The biaxial strain in the (0001) plane at which the band gap of WTeO6 (R-3) reaches 1.121 eV, within 0.010 eV, was sought by calculations at the PBE level with CP2K. The accessible settings are restricted to 0, +1, +2 and +3 %, and no runs are possible at any other value.

At 0 %, a value of 1.272 eV was obtained in the first run. A value above the target was obtained in the first run, which used a setting at one end of the range. The search is therefore continued on the one remaining side, with +1 %. The result is 1.197 eV. A straight line through the last two runs reaches the target at about +2.0 %. The nearest available setting, +2 %, was used next and gave 1.115 eV. This lies within the tolerance, and the search is ended.